We search 12 films that contain germanium for one with an electron affinity of 3.981 eV to within 0.050 eV, running PBE calculations in GPAW 26.7.0 one candidate at a time.

Earlier calculations give the mean nearest-neighbour distance of each candidate, listed below.

```
candidate       crystal structure                     film  mean nearest-neighbour distance (Å)
KNaGeF6(110)                F-43m                    8.8 Å                                1.976
Ge5Se4O6(0001)                  –  10 Å, Se at the surface                                1.943
Ge3C(11-20)                P6_3mc                    9.1 Å                                2.109
Ag2GeS3(010)               Cmc2_1                    3.5 Å                                2.272
Si3Ge3SnC(010)                 Cm                    7.6 Å                                2.187
Si2GeC(100)                Pmn2_1                    6.9 Å                                1.990
Ge5Te4S(010)                   Cm                    4.2 Å                                2.691
BeGeAsP(11-20)                R3m                    3.8 Å                                2.201
Ge2SiN4(010)               P2_1/m                    7.6 Å                                1.761
Ge4SnTe4S(010)                 Cm                    6.3 Å                                2.649
Si2Ge2SnC(010)                 Cm                    7.4 Å                                2.102
GeO2(001)                P4_2/mnm                    5.8 Å                                1.827
```

In earlier results for films that contain germanium, mean nearest-neighbour distance and electron affinity mostly move in opposite directions: a larger mean nearest-neighbour distance tends to mean a smaller electron affinity. We start with Ge3C(11-20), whose electron affinity comes out as 4.127 eV. We need to come down, so we try a larger mean nearest-neighbour distance: Si3Ge3SnC(010) at 2.187 Å, which gives 4.488 eV. The result for Si3Ge3SnC(010) moved away from the target, against the rule of thumb, so the mean nearest-neighbour distance is not all that counts. The search goes on. Since the result is above the target, we pick a crystal with a larger mean nearest-neighbour distance, namely Ag2GeS3(010) (2.272 Å). It gives 3.981 eV. This is close enough, so the search ends with this crystal after three runs.